We seek, among 10 crystals of space group R-3, a crystal whose volume per atom is 11.75 Å³ to within 0.10 Å³. Each candidate is calculated in turn using PBE in SIESTA. The candidates and their known mean atomic masses:

| candidate | mean atomic mass (u) |
|---|---|
| LiBiO3 | 52.78 |
| CuSnO3 | 46.05 |
| Hf3CN | 112.30 |
| Zr3CN | 59.94 |
| CaZnC2O6 | 22.55 |
| Ti3CN | 33.92 |
| CdSnO3 | 55.82 |
| GaInO3 | 46.51 |
| LaCd2SbO6 | 58.15 |
| AlGaF6 | 26.34 |

In earlier results for crystals of space group R-3, crystals with a higher mean atomic mass mostly have a larger volume per atom. This rule, which applies to crystals of space group R-3, directs the search.

1. Start with Hf3CN. The result is 14.47 Å³.
2. The value exceeds the target, so the choice moves to a lower mean atomic mass. Zr3CN (59.94 u) gives 15.07 Å³.
3. The rule of thumb fails for Zr3CN: its result is further from the target. The mean atomic mass does not account for everything, so the search goes on. Since the value is above the target, a candidate with a lower mean atomic mass is chosen: AlGaF6, at 26.34 u. Its result is 11.56 Å³.
4. The result falls short of the target. We therefore choose Ti3CN, whose mean atomic mass is higher (33.92 u), and obtain 11.69 Å³.

The condition is satisfied, and the search is complete after four runs.